Calculations with r2SCAN+D3(BJ) in VASP 6.6.1 show at which share of In replaced by Al the volume per atom of Ga2In6Te3Se5 (Pm) comes to 30.1 Å³, within 0.2 Å³. The calculations can be done at 0, 16.7, 66.7, 83.3 and 100 % only.

The first run, at 83.3 %, gives 27.8 Å³.

This lies below the target. To learn which way to go, a second run follows at 66.7 %. It yields 28.3 Å³.

The last two runs define a straight line. It meets the target near 7 %. The nearest setting we can use is 0 %, which gives 30.7 Å³.

The last two runs suggest, on a straight line, about 17 %. So the next run is at 16.7 %, the nearest setting. It gives 30.2 Å³.

This meets the target of 30.1 Å³ within the tolerance. The search ends after four runs.